Runs with PET-MAD-S 1.6 in UPET 0.3.1 were made to find the biaxial strain in the (0001) plane at which Ga2AsP (P3m1) had a volume per atom of 22.336 Å³, within 0.100 Å³. The set of settings at which runs could be made was restricted to 0, +1.5, +3 and +4.5 %.

At +3 %, the first run gave 22.525 Å³.

At this point the result was too high. It is known that stretching a crystal usually gives it more volume. The search therefore moved to +1.5 %, which gave 21.997 Å³. The search ended without a setting that met the tolerance. The target of 22.336 Å³ lay between the results for the neighbouring settings +1.5 % and +3 %, but neither was close enough. The closer of the two was +3 %, with 22.525 Å³. A straight line between the two results reached the target at about +2.5 %.